At which biaxial strain in the (001) plane does Ti2CoSi (F-43m) reach an in-plane stress of 2.44 GPa, within 0.50 GPa? We answer this with PBE calculations in GPAW. The available settings are -2, -1, +1 and +2 %, and runs are limited to these.

The first run, at −1 %, gives −2.33 GPa. Next comes +1 %, chosen because more stretching needs more tensile stress and the value so far is too low. This run gives 2.29 GPa. The target of 2.44 GPa is thus met within the tolerance after two runs.